## Which biaxial strain in the (10-10) plane gives MnTe (wurtzite) the desired density

We ask at which biaxial strain in the (10-10) plane the density of MnTe (wurtzite) reaches 4.878 g/cm³, within 0.008 g/cm³. PBEsol calculations in VASP answer this. Calculations are available only at -2, -1, 0, +1 and +2 %.

A first run at -1 % yields 4.989 g/cm³. The current result is too high. It is known that stretching a crystal usually lowers its density. The search therefore moves to +1 %, which gives 4.912 g/cm³. A straight line through the last two runs reaches the target at about +1.9 %. The nearest available setting is +2 %. It gives 4.873 g/cm³. This is within the tolerance of the target, so the search stops.